### Finding the biaxial strain in the (100) plane that gives BC2N (Pmm2) a set density

We calculate the density of BC2N (Pmm2) with PBE in VASP 6.6.1 at several values of the biaxial strain in the (100) plane until it equals 3.465 g/cm³ within 0.007 g/cm³. Only the settings -2.25, -1.5, -0.75 and 0 % are available for runs.

The first run, at 0 %, gives 3.416 g/cm³. Stretching a crystal usually lowers its density. With the value too low, the search moves to -0.75 %, which gives 3.464 g/cm³. This matches 3.465 g/cm³ within the tolerance. The search ends after two runs.